# Exercise: a search through point defects in crystals that contain carbon for a chosen change in volume per atom

Here we search for a change in volume per atom of 2.758 %, within 0.200 %, among 12 point defects in crystals that contain carbon. Candidates are calculated one at a time with r2SCAN in VASP. For each candidate, the distance to the site's neighbours is known from earlier calculations, as shown in the table.

```
candidate	crystal structure	defect	mean distance to neighbours (Å)
TaSiC2	P3m1	V-doped, cell of 36 atoms	1.9923
Re2C	P6_3/mmc	S-doped, cell of 24 atoms	2.2709
CuCSN	P6_3mc	Zn-doped, cell of 32 atoms	1.9890
Hf4TiC2N3	R3m	Bi-doped, cell of 30 atoms	2.4440
Ti2C	Fd-3m	12.5% B	2.1599
Ta3NbSi4C8	P3m1	8.33% Sb	2.1460
Hf3Ta2NbC6	Pmm2	8.33% N	2.3112
Ta3NbC2	P2/m	25% B	2.2274
Hf2Si3C5	R3m	V-doped, cell of 30 atoms	1.9647
Si6GeC5	P31m	16.7% Bi	2.4229
V2CN	P4/mmm	12.5% B	2.1037
Zr3TiC4	Pm-3m	Cl-doped, cell of 32 atoms	2.4856
```

For point defects in crystals that contain carbon, a larger distance to the site's neighbours mostly goes with a larger change in volume per atom, according to earlier results. This helps us decide which candidate to try. First we calculate Zn-doped CuCSN and obtain 1.085 %. The result is below the target. We therefore pick a crystal with a larger distance to the site's neighbours, V2CN with 12.5% B (2.1037 Å), and get 0.472 %. With V2CN with 12.5% B, the result moved the wrong way. The rule of thumb does not always hold, so other things besides the distance to the site's neighbours matter. The search continues. Since we are below the target, we move to a larger distance to the site's neighbours and try Ta3NbC2 with 25% B, with a distance to the site's neighbours of 2.2274 Å. This gives 1.395 %. A straight line through the last two results puts the target at a distance to the site's neighbours of about 2.4101 Å. Of the remaining candidates, Si6GeC5 with 16.7% Bi (2.4229 Å) comes nearest, and it gives 11.757 %. Drawing a straight line through the last two points, we expect the target at a distance to the site's neighbours of about 2.2531 Å. We pick S-doped Re2C, whose distance to the site's neighbours of 2.2709 Å is nearest, and get 2.751 %. We are within the tolerance now, so the search stops here with this crystal after five runs.